We want the volume per atom of MgZnO2 (R-3m) to be 9.794 Å³, within 0.006 Å³. The question is which strain along [0001] under uniaxial stress gives this. Calculations with CHGNet 0.3.0 in the chgnet package answer it. Calculations are available only at -3, -2, -1 and 0 %.

At 0 %, the first calculation gives 9.884 Å³.

The value so far is too high. We know that stretching a crystal usually gives it more volume. So the next setting is -2 %, on the side this points to. It gives 9.798 Å³. The result lies within the tolerance. We are done after two runs.